# Locating a crystal with a given electron affinity among films that contain tin

Using RPBE in SIESTA 5.4.2, we calculate the electron affinity of 10 films that contain tin one at a time until one comes to 4.69 eV, within 0.10 eV. The geometries used here come from an earlier relaxation with PBEsol. We already have the band gap for each candidate from previous calculations:

| candidate | crystal structure | film | band gap (eV) |
|---|---|---|---|
| Si3Sn(11-20) | R3m | 6.1 Å, H-capped | 1.56 |
| GeSnO4(001) | P2_1/c | 9.8 Å | 0.86 |
| HfSnO4(010) | P2_1/m | 5.2 Å | 1.93 |
| HfSnS4(100) | P2_1 | 12.4 Å | 0.60 |
| ZnSnN2(11-20) | P3m1 | 5.1 Å | 0.31 |
| Cs2SnBr6(111) | Fm-3m | 12.5 Å | 1.66 |
| Si2Ge3Sn(100) | I-4m2 | 4.0 Å, H-capped | 1.58 |
| GeSn2N4(010) | P2_1/m | 8.3 Å | 0.16 |
| GeSn(0001) | R-3m | 7.1 Å, H-capped | 0.36 |
| Sn3N4(0001) | P6_3/m | 6.9 Å | 0.28 |

For films that contain tin, previous results suggest that the electron affinity is mostly smaller where the band gap is larger. The choice is guided by this.

We start with Si3Sn(11-20), whose electron affinity comes out as 3.17 eV.

Too low. The next candidate, GeSn(0001), has a smaller band gap (0.36 eV) and gives 4.15 eV.

To bring the value up, we pick GeSn2N4(010), whose band gap of 0.16 eV is smaller. This yields 5.22 eV.

A linear estimate based on the last two results suggests a band gap of about 0.26 eV. We therefore calculate Sn3N4(0001), whose band gap of 0.28 eV is the nearest remaining, and find 4.67 eV.

The search is therefore over: this crystal meets the requirement.